Question: at which share of Ag replaced by In does the distance to the site's neighbours of AlAg4 (R-3m) come to 2.8738 Å, within 0.0070 Å? I answer it with r2SCAN calculations in VASP. I can only run the calculation at 0, 3.57, 6.25 and 25 %.

First run, at 25 %: 3.0214 Å. I started at one end of the available settings and the value was too high. Every remaining setting lies on one side. With 3.57 % the value is 2.9215 Å. Right direction, but not far enough. I go on to 0 %. It gives 2.8753 Å. This result is within the tolerance, so no further runs are needed.